The task is to find which of 9 films that contain zinc has an ionisation energy of 5.822 eV, within 0.020 eV. The ionisation energy is calculated for one candidate at a time, with r2SCAN+D4 in the unnamed plane-wave code. The crystal structures were relaxed beforehand with r2SCAN.

For each candidate, the band gap is known from previous calculations. The table collects these values.

```
candidate	crystal structure	film	band gap (eV)
MgZn2Cd3O6(10-10)	P31m	15.2 Å	1.140
ZnSe(11-20)	wurtzite	6.1 Å	2.807
ZnCd2S3(100)	C2	18.0 Å	2.035
MgZn4S5(100)	Imm2	7.6 Å	3.196
ZnHgTeSe(11-20)	P3m1	4.3 Å	2.413
HgZnTe2(11-20)	R3m	11.1 Å	1.210
Zn2BeSe2S(11-20)	P3m1	7.6 Å	3.038
MgZnSe2(11-20)	P3m1	10.4 Å	2.861
MgZn3Cd2O6(10-10)	P31m	10.2 Å	1.506
```

The candidates are films that contain zinc. For such films that contain zinc, earlier results link a larger band gap with a higher ionisation energy in most cases. The choice relies on this link. The first candidate is MgZnSe2(11-20). Its ionisation energy comes out at 6.216 eV. The result is above the target. So a crystal with a smaller band gap comes next: ZnCd2S3(100), at 2.035 eV. It yields 6.284 eV. For ZnCd2S3(100), the value went the wrong way. The rule of thumb failed here. The band gap alone does not decide. The search continues. With the result too high, I selected MgZn2Cd3O6(10-10), which has a smaller band gap of 1.140 eV. It yielded 5.820 eV. This is the crystal sought. The search is complete.